**Dependence of the minimum direct gap of ZnS (P6_3mc) on pressure**

We sought the pressure at which the minimum direct gap of ZnS (P6_3mc) reaches 2.23 eV, within 0.01 eV, using LDA calculations in CP2K 2026.2. No setting other than 0, 1.5, 3 and 4.5 GPa is accessible to the calculations.

We started at 0 GPa and obtained 2.08 eV. Starting at the limit of the range, the first run gave too low a value. The remaining settings all lie on one side of it. Of these, 3 GPa comes next. Its run gives 2.23 eV. This lies within the tolerance of the target value. No further runs are needed.